We want to find the thickness of a film with (11-20) faces at which NaBiS2 (R-3m) has a band gap of 2.024 eV, to within 0.040 eV. The calculations are done with r2SCAN in VASP 6.6.1. In this protocol, the allowed settings are fixed to 4.1, 8.1, 12.2 and 16.3 Å. Intermediate settings cannot be run.

We begin with 8.1 Å, which yields 2.177 eV. The value is above the target. A single run does not show the direction, so we try 12.2 Å next and obtain 2.033 eV. The result is within the tolerance, which completes the search. In total we made two runs.